**Searching crystals with the cubic perovskite structure for a given band gap**

To find which of 10 crystals with the cubic perovskite structure reaches a band gap of 3.17 eV (within 0.10 eV), I calculated candidates one after the other using RPBE in GPAW. I have listed the volume per atom for every candidate below, as known from earlier calculations.

```
candidate,volume per atom (Å³)
PbTiO3,12.8
BaSnO3,15.0
MgTiO3,11.6
TiGeO3,12.0
BaZrO3,15.5
SrTiO3,12.6
CaTiO3,12.1
BaTiO3,13.4
RbCdF3,19.1
ZnCuH3,9.1
```

To choose, I relied on what earlier results show for crystals with the cubic perovskite structure: where the volume per atom is larger, the band gap is mostly larger too.

The first candidate was MgTiO3, and its band gap came out as 1.68 eV.

With the result too low, BaZrO3 came next because of its larger volume per atom (15.5 Å³). It gave 3.14 eV.

Since this is within the tolerance, this crystal is the answer, found after two runs.